Finding the pressure at which Si2SnO6 (C222) attains a chosen mean nearest-neighbour distance

I sought the pressure at which the mean nearest-neighbour distance of Si2SnO6 (C222) reaches 1.644 Å within 0.001 Å, using PBE calculations in VASP 6.6.1. Calculations can be carried out only at the following settings: 0, 2.5, 5, 7.5 and 10 GPa.

I began at 0 GPa and obtained 1.661 Å. It is known that pressure usually brings the atoms closer together. As my value so far was too high, I moved to 5 GPa, where the calculation gave 1.647 Å. Since the change was in the right direction but too small, I pushed further, to 10 GPa, and found 1.641 Å. A linear estimate from the last two runs places the target near 7.5 GPa. I therefore ran at 7.5 GPa, the closest setting available, and obtained 1.642 Å. For the adjacent settings 5 GPa and 7.5 GPa, the results enclose 1.644 Å but remain outside the tolerance. I found the closest agreement for 7.5 GPa, with 1.642 Å. Linear interpolation between 5 GPa and 7.5 GPa suggests that the target corresponds to about 6.5 GPa.

The complete sequence of runs described above is listed in the following table.

| pressure (GPa) | mean nearest-neighbour distance (Å) |
|---|---|
| 0 | 1.661 |
| 5 | 1.647 |
| 10 | 1.641 |
| 7.5 | 1.642 |